### Matching a required minimum direct gap within a set of crystals of space group R3m

Among 9 crystals of space group R3m, the search looks for one with a minimum direct gap of 1.6 eV, within 0.1 eV. Each candidate is calculated separately with HSE03 in the unnamed code. A prior relaxation with PBE provided the crystal structures for these calculations. The mean atomic mass of each candidate is already known and is listed below.

| candidate | mean atomic mass (u) |
|---|---|
| Mg2ZnGeO4 | 31 |
| AlInP2 | 51 |
| Mg2ZnCdO4 | 36 |
| SnC | 65 |
| Sc3AlInN5 | 35 |
| InGaZnO4 | 45 |
| In2AsP | 84 |
| Al2In3As5 | 77 |
| YSc3AlN5 | 32 |

In crystals of space group R3m, the minimum direct gap is mostly smaller when the mean atomic mass is higher, as earlier results show. The search uses this trend to pick candidates.

First calculated is In2AsP. Its minimum direct gap comes out as 0.4 eV.

Since the value is below the target, a crystal with a lower mean atomic mass is chosen next. This is AlInP2, at 51 u, and it gives 1.8 eV.

Since the value is above the target, a crystal with a higher mean atomic mass is chosen next. This is SnC, at 65 u, and it gives 1.3 eV.

The search ends without a match. Based on the results so far and the rule that guided the search, the wanted crystal should have a mean atomic mass between 51 u and 65 u, but none of the untried candidates falls in this range. The closest result came from AlInP2, with 1.8 eV.